# Search among crystals that contain molybdenum for a target density

Starting from 13 crystals that contain molybdenum, candidates were calculated one by one with r2SCAN+rVV10 in the unnamed code to find one with a density of 6.66 g/cm³, within 0.20 g/cm³. The following table lists the mean atomic mass of each candidate, which was known before any calculation.

```
candidate    structure  mean atomic mass (u)
TiTaMo2Te8        Pmm2                   120
MoS2          P6_3/mmc                    53
Na4WMoO8         F-43m                    36
Nb2WMoSe6S2       Pmm2                    84
Nb2Co3Mo          R-3m                    76
Nb2WMoSe6S2         Pm                    84
MoS2               R3m                    53
AlFe2Mo        Heusler                    59
ZrMo3N4          P-6m2                    54
NbMoS4           P-6m2                    53
W2Mo2Te7Se          Pm                   128
TiMo3Se8         P-6m2                    81
MoAs              Pnma                    85
```

The choice of the next candidate was guided by earlier results for crystals that contain molybdenum: in these, a higher mean atomic mass was mostly found together with a higher density. MoS2 (R3m) was taken as the first candidate. Its density was 4.91 g/cm³. To raise the value, a higher mean atomic mass was needed. TiMo3Se8, with a mean atomic mass of 81 u, came next and gave 6.37 g/cm³. From the last two results, a straight line pointed to a mean atomic mass of about 87 u. The remaining crystal closest to this was MoAs, with 85 u. Its result was 8.80 g/cm³. The result was above the target, and the next candidate was chosen with a lower mean atomic mass. This was Nb2WMoSe6S2 (Pmm2) (84 u), which gave 6.68 g/cm³. The value was within the tolerance, so this crystal was taken as the result of the search.